Selection of a crystal by formation energy from crystals of space group C2/m

This search looked for a crystal among 13 crystals of space group C2/m whose formation energy came to −0.480 eV/atom within 0.080 eV/atom, calculating each candidate in turn with SevenNet-0 in SevenNet 0.13.0.

Earlier calculations had already given the mean nearest-neighbour distance of every candidate. These values were as follows.

```
candidate	mean nearest-neighbour distance (Å)
Sc2Si2O7	1.7243
SiGe4	2.4376
Zr3Hf2Ti2N7	2.2046
HfTi2WC4	2.1835
Co2NiPt3	2.6363
Sr4IrRuO8	2.1361
Cd2Pb3Se5	2.8815
Bi4PBrO4	2.4661
Ba3In2Sb4	3.1701
Ti5SnP6	2.4951
Na3LiH8Cl4O4	1.4897
YAl2InN4	2.1284
CuAu3Sn4	2.7641
```

The choice of candidates followed earlier results for crystals of space group C2/m, in which a larger mean nearest-neighbour distance mostly came with a higher formation energy.

Sr4IrRuO8 was calculated first and gave −2.037 eV/atom. The value lay below the target. Cd2Pb3Se5, with a larger mean nearest-neighbour distance of 2.8815 Å, was calculated next and gave −0.534 eV/atom. This was the crystal that had been looked for, and the search ended.